This entry records a search for the biaxial strain in the (010) plane at which GeSnSe2 (Pmn2_1) attains a band gap of 0.29 eV to within 0.02 eV, using rev-vdW-DF2 in VASP. For this question the available runs cover -0.8, 0, +0.8 and +1.6 % only.

A first calculation at 0 % returns 0.46 eV. Since the result is too high and one run cannot indicate the direction, +0.8 % is tried next, with the result 0.51 eV. The last step went the wrong way, so the next run is at -0.8 %, on the other side, and gives 0.29 eV. The result lies within the allowed deviation from the target, so the search ends after three runs.